For LaB (rock salt), the question is which volume per atom gives a pressure of 4.2 GPa within 0.2 GPa. Each run is a PBE calculation in the unnamed code. The entries for this crystal cover 21.384, 21.55, 21.893, 22.35, 22.804, 23.011, 23.261, 23.717, 24.401 and 25.085 Å³ and no other settings.

At 21.55 Å³, the starting point, the result is 3.6 GPa.

The last result is too low. As a smaller volume means a higher pressure, the next candidate is 21.384 Å³, whose run gives 4.1 GPa. With this run the target of 4.2 GPa is reached within the tolerance, after two runs in all.